# Search among crystals of three elements for a given band gap

Among 12 crystals of three elements, which one reaches a band gap of 6.22 eV within 0.20 eV? HSEsol calculations in VASP test one candidate at a time. Before these calculations, the structures had been relaxed with PBE. The mean atomic mass of each candidate is already known:

| candidate | mean atomic mass (u) |
|---|---|
| BSbO4 (P6_422) | 32.8 |
| SrSnO3 (I4/mcm) | 50.9 |
| Ge5SnN8 (Pm) | 42.4 |
| AlInO3 (P6_3/mmc) | 38.0 |
| MgAgN (half-Heusler) | 48.7 |
| ScAlO3 (R-3) | 24.0 |
| AlInO3 (R32) | 38.0 |
| InAlN2 (Pmn2_1) | 42.5 |
| Ag3BO3 (R-3c) | 54.6 |
| SiCO4 (P2_1) | 17.3 |
| ScGaO3 (C2/m) | 32.5 |
| ScAlO3 (R3) | 24.0 |

Among crystals of three elements, a higher mean atomic mass has mostly gone with a smaller band gap in earlier results, and the search uses this as a guide.

For the first candidate, ScGaO3, the band gap comes out as 4.98 eV.

Too low, so the search moves to a lower mean atomic mass. The choice is ScAlO3 (R3), with 24.0 u, which gives 6.21 eV.

Its result meets the target of 6.22 eV within the tolerance, and the search among the crystals ends.